We look for the biaxial strain in the (010) plane at which TaNbVCN2 (Amm2) has a strain normal to the plane of 2.18 % (to within 0.20 %), using r2SCAN in VASP 6.6.1. Runs can be performed at -3, -1.5, +1.5 and +3 %, but not at any intermediate setting.

Starting at −1.5 %, we obtain 1.05 %. The result so far is too low. Since a crystal that is stretched in a plane usually gets thinner across it, we move to −3 %, which gives 2.23 %.

This matches the target of 2.18 % within the tolerance, so the search ends. By interpolation, the setting for exactly 2.18 % is close to −2.94 %.